Crystals of space group Cmmm: looking for a chosen formation energy

The aim is a crystal with a formation energy of -0.88 eV/atom, within 0.10 eV/atom, chosen from 13 crystals of space group Cmmm. Candidates are calculated one by one with r2SCAN in VASP. The table below lists the mean nearest-neighbour distance of every candidate, taken from earlier calculations.

| candidate | mean nearest-neighbour distance (Å) |
|---|---|
| LaCu2Pt3 | 2.679 |
| Zr4CN | 2.289 |
| BaCr3O4 | 2.100 |
| LaTaO4 | 2.053 |
| TaAlO4 | 1.939 |
| Ca2OF2 | 2.303 |
| WSi | 2.541 |
| NbBiO4 | 2.040 |
| ZrSi | 2.731 |
| TaSi | 2.585 |
| NbRuO4 | 2.000 |
| HfSi2SnO8 | 1.838 |
| CsSbI4 | 3.146 |

For crystals of space group Cmmm, I know from earlier results that the formation energy mostly rises with the mean nearest-neighbour distance. Where I need a higher formation energy, I pick a candidate whose mean nearest-neighbour distance is larger. My first choice is HfSi2SnO8, with a result of -2.74 eV/atom. The value falls short, so I look for a larger mean nearest-neighbour distance and pick Ca2OF2, at 2.303 Å. Its result is -3.54 eV/atom. The rule of thumb does not hold for Ca2OF2, whose result moved away from the target. Evidently the mean nearest-neighbour distance is not everything. The search goes on. Since the value lies below the target, I choose a crystal with a larger mean nearest-neighbour distance. This is CsSbI4 (3.146 Å), which gives -0.93 eV/atom. This is close enough to the target of -0.88 eV/atom, so I stop here with this crystal after three runs.